The density of YFe5 (P6/mmm) is to reach 7.717 g/cm³, within 0.020 g/cm³, by choice of the biaxial strain in the (0001) plane. Runs use PBEsol in VASP 6.6.1. Runs are possible only at the following settings: -1.2, 0, +1.2 and +2.4 %.

A first run at 0 % yields 7.593 g/cm³.

So far the result is too low, and because stretching a crystal usually lowers its density, the search moves to -1.2 %: 7.715 g/cm³.

That is close enough to the target, so the search stops here.